For MnCoP (P-62m), I searched for the share of P replaced by As that gives a formation energy of -0.396 eV/atom within 0.020 eV/atom, using MACE-MPA-0 in MACE. The setting can only take the values 0, 33.3, 66.7 and 100 %.

At 100 % the result is -0.273 eV/atom.
Result of the first run is too high, and it was taken at the outermost setting. The search therefore continues on the only side left, with 33.3 %, giving -0.504 eV/atom.
From a linear estimate the target lies at about 64 %, so next is 66.7 %, the closest available. It gives -0.391 eV/atom.
That is within the tolerance of the target, so the search stops here after three runs.